This section describes a search among 9 lead-doped crystals for a substitution energy of 5.19 eV, within a tolerance of 0.30 eV. Each candidate was calculated in turn with r2SCAN as implemented in VASP.

The table below gives the change in volume per atom for each candidate, as obtained in earlier calculations.

```
candidate    crystal structure                      defect  change in volume (%)
In2Pt             antifluorite  Pb-doped, cell of 24 atoms                  0.99
PdSbS                    P2_13  Pb-doped, cell of 24 atoms                  0.25
K2NaGaAs2                 C2/c  Pb-doped, cell of 24 atoms                  3.97
InAlSb2                    R3m  Pb-doped, cell of 28 atoms                  2.63
GaBN2                     P3m1  Pb-doped, cell of 48 atoms                  2.66
CdAs2                   I4_122  Pb-doped, cell of 24 atoms                  1.91
TaB2                    P6/mmm  Pb-doped, cell of 24 atoms                  5.86
Ge3Sn3TeSe5               P3m1  Pb-doped, cell of 36 atoms                  0.52
Hf2SiAs3                 P-4m2  Pb-doped, cell of 24 atoms                  2.56
```

For lead-doped crystals, earlier results indicate that the substitution energy is mostly higher where the change in volume per atom is larger. The choice of candidates follows this trend.

1. Starting with Pb-doped InAlSb2, we obtain a substitution energy of 1.02 eV.
2. This is below the target, so we turned to Pb-doped TaB2, whose change in volume per atom of 5.86 % is larger. Its result is 8.48 eV.
3. The linear estimate based on the last two results is a change in volume per atom of about 4.44 %. We therefore calculated Pb-doped K2NaGaAs2, whose change in volume per atom of 3.97 % is the closest among those left, and obtained 1.29 eV.

We ended the search at this point. Both the values obtained so far and the rule used to pick candidates indicate that the wanted crystal should have a change in volume per atom between 3.97 % and 5.86 %. No candidate left untried lies in this window. The nearest value came from Pb-doped TaB2 (8.48 eV).